Question: which of the 11 sheets that contain palladium has a work function of 5.493 eV, within 0.040 eV? The work function is calculated with PBE+D3(BJ) in VASP 6.6.1, one candidate at a time. The table lists the mean nearest-neighbour distance of each candidate as obtained in earlier calculations.

| candidate | form | mean nearest-neighbour distance (Å) |
|---|---|---|
| TaNbPdSe6 | single layer | 2.533 |
| Ta2PdSe2S4 | single layer | 2.435 |
| Nb2PdS6 | 2 layers | 2.400 |
| TaNbPdS6 | 2 layers | 2.401 |
| Ta2PdSe6 | 2 layers | 2.532 |
| Ta2PdS6 | 2 layers | 2.403 |
| ScPd5I2 | 2 layers | 2.741 |
| PdBi2 | single layer | 2.962 |
| AlPd4RuI2 | 2 layers | 2.709 |
| PdAs2 | 3 layers | 2.701 |
| Ta2PdSe4S2 | single layer | 2.465 |

In earlier results for sheets that contain palladium, the work function is mostly smaller where the mean nearest-neighbour distance is larger. This is used to select among the candidates.

1. For TaNbPdSe6, the first candidate, the work function is 5.161 eV.
2. Too low, so a crystal with a smaller mean nearest-neighbour distance is next: Ta2PdSe2S4, with mean nearest-neighbour distance 2.435 Å. It gives 5.488 eV.

The target is 5.493 eV, and this crystal meets it. Total: two runs.